The aim was to identify which of 14 crystals of three elements had a formation energy of -0.67 eV/atom within 0.07 eV/atom. Candidates were calculated one after the other with r2SCAN+rVV10 in the unnamed code. For each candidate, the mean nearest-neighbour distance had been obtained in earlier calculations. These values are shown below.

| candidate | structure | mean nearest-neighbour distance (Å) |
|---|---|---|
| HfNiSi4 | R-3m | 2.3662 |
| Ir3WO8 | Immm | 1.9575 |
| CdSnTe2 | P-6m2 | 2.8575 |
| Ge2Sb2O5 | P-3m1 | 2.2799 |
| CdPbO2 | P4mm | 2.2687 |
| Mg3ZnO4 | R-3m | 2.0985 |
| SiSbTe3 | R-3 | 2.5953 |
| CrMo3O12 | Pm | 1.7245 |
| CrCu2S4 | P-42m | 2.1601 |
| LiMg2P2 | I4/mmm | 2.6948 |
| MgGa3Ni4 | R-3m | 2.4427 |
| Hf4C3O | Cmmm | 2.2763 |
| Ge4Se3S | Pm | 2.5034 |
| Mn6AlNi | Pm-3 | 2.4698 |

Among crystals of three elements, a larger mean nearest-neighbour distance had mostly gone with a higher formation energy in earlier results, and this was used to select the next candidate.

The calculation for CdPbO2, the first candidate, yielded -1.05 eV/atom. As the result was too low, HfNiSi4 followed, with a larger mean nearest-neighbour distance of 2.3662 Å. It gave -0.36 eV/atom. A linear estimate from the last two results indicated a mean nearest-neighbour distance of about 2.3224 Å. The nearest remaining candidate, Ge2Sb2O5 (2.2799 Å), yielded -0.70 eV/atom. The search among crystals ended here, as this candidate matched the target within the tolerance.